**Search among crystals of four elements for a crystal with a given shear modulus**

Which of 16 crystals of four elements has a shear modulus of 113 GPa within 4 GPa? The shear modulus is calculated with SevenNet-l3i5 in SevenNet, one candidate at a time. The table lists the volume per atom of each candidate from previous calculations.

<table>
<tr><th>candidate</th><th>structure</th><th>volume per atom (Å³)</th></tr>
<tr><td>Ga2In2SbAs3</td><td>R3m</td><td>28.326</td></tr>
<tr><td>Zr4PdPt3Si4</td><td>Pm</td><td>16.639</td></tr>
<tr><td>Zn3CdHgSe5</td><td>Imm2</td><td>26.215</td></tr>
<tr><td>ZnCd5SeS5</td><td>P2</td><td>25.672</td></tr>
<tr><td>Zr2Hf2Ni7Ge6</td><td>Fmmm</td><td>14.245</td></tr>
<tr><td>Y2AsPO8</td><td>I-4m2</td><td>13.012</td></tr>
<tr><td>TiAl2PbO6</td><td>P-3m1</td><td>11.684</td></tr>
<tr><td>VAl6GaO12</td><td>R3</td><td>9.177</td></tr>
<tr><td>HfVSiC</td><td>R3m</td><td>13.471</td></tr>
<tr><td>Bi8TeSe3O8</td><td>C2/m</td><td>19.497</td></tr>
<tr><td>TaRuPb2O6</td><td>P4/mmm</td><td>13.323</td></tr>
<tr><td>Sc2HfSiO7</td><td>Cm</td><td>13.336</td></tr>
<tr><td>TiAlPtRu</td><td>P4mm</td><td>14.881</td></tr>
<tr><td>Hf3Al2W3C4</td><td>P3m1</td><td>14.019</td></tr>
<tr><td>Li2TaPO6</td><td>P4/m</td><td>9.709</td></tr>
<tr><td>LiScNbS4</td><td>P2/m</td><td>19.541</td></tr>
</table>

For crystals of four elements, earlier results indicate that the shear modulus is mostly lower where the volume per atom is larger. This guides the choice. The search begins with ZnCd5SeS5, with a shear modulus of 16 GPa. A smaller volume per atom should raise the result, so VAl6GaO12 (9.177 Å³) is calculated next, giving 112 GPa. This is the crystal sought, and the search ends.